Question for this entry: which of the 16 silver-doped crystals reaches a change in volume per atom of -0.9 % (within 0.2 %)? Each candidate gets its own PBEsol calculation in VASP 6.6.1. I collected the distance to the site's neighbours of the candidates from earlier calculations:

```
candidate     crystal structure                                                                defect  mean distance to neighbours (Å)
MnO                        R-3m  Ag-doped, −3.6% biaxial strain in the (0001) plane, cell of 28 atoms                             2.42
ZnAlGaO4                   Imma                                            Ag-doped, cell of 28 atoms                             2.10
Hf2CuAuSi4                P-4m2                                            Ag-doped, cell of 32 atoms                             2.66
CaMgF4                   P4/mmm                                            Ag-doped, cell of 24 atoms                             2.31
CdHClO                   P6_3mc                                            Ag-doped, cell of 32 atoms                             2.30
NaI                   rock salt                                            Ag-doped, cell of 32 atoms                             3.07
SiO2                       C2/c                                            Ag-doped, cell of 24 atoms                             2.01
Cd5HgTeSe5                 P3m1                                            Ag-doped, cell of 36 atoms                             2.60
ZnO                    P4_2/mnm                                            Ag-doped, cell of 32 atoms                             2.20
Sr2Sc2As2C                P-6m2                                            Ag-doped, cell of 28 atoms                             2.81
Ba2LaTaCu2O8             P4/mmm                                            Ag-doped, cell of 28 atoms                             2.10
CoPtO2                     R-3m                                            Ag-doped, cell of 28 atoms                             2.10
MgNi4O8                    R-3m                                            Ag-doped, cell of 26 atoms                             2.13
SrPdPtAs2                  Cmme                                            Ag-doped, cell of 30 atoms                             2.62
MgGePb2N4                   I-4                                            Ag-doped, cell of 32 atoms                             2.24
Al4CuPt                    I422                                            Ag-doped, cell of 24 atoms                             2.63
```

From what I have seen before for silver-doped crystals, the change in volume per atom tends to fall as the distance to the site's neighbours rises. I pick candidates on that basis.

First run: Ag-doped NaI, with a change in volume per atom of -1.3 %. Below target. Next candidate: Ag-doped Sr2Sc2As2C, distance to the site's neighbours 2.81 Å, which is smaller. It gives -3.7 %. Against the rule of thumb, Ag-doped Sr2Sc2As2C took the result further from the target, which shows the distance to the site's neighbours is not all that matters. To bring the value up I chose Ag-doped MnO, whose distance to the site's neighbours of 2.42 Å is smaller. Its result is 1.1 %. A straight line through the last two results puts the target at a distance to the site's neighbours of about 2.58 Å. Among those left, Ag-doped Cd5HgTeSe5 comes nearest (2.60 Å), and it gives -0.8 %. Ag-doped Cd5HgTeSe5 meets the target with -0.8 %, after four runs.